# Finding the share of In replaced by Al at which In3AsP2 (Cm) reaches a target lattice parameter b

The aim of this search is to find the share of In replaced by Al at which the lattice parameter b of In3AsP2 (Cm) reaches 4.2659 Å, within 0.0200 Å. Each setting is checked by a calculation with PBE in CP2K. Runs are possible only at the following settings: 0, 33.3, 50, 83.3 and 100 %.

The first run, at 83.3 %, gives 3.9945 Å. This is too low, and a single run does not show which way the setting should move, so a second run follows at 50 %. It gives 4.0932 Å. Since the last change helped but fell short, the setting is pushed further to 33.3 %. The result there is 4.1543 Å. From the last two points, a linear estimate places the target at roughly 3 %. The run at 0 %, the closest setting on offer, returns 4.2733 Å. With this, the target of 4.2659 Å is met within the tolerance, and no further runs are needed.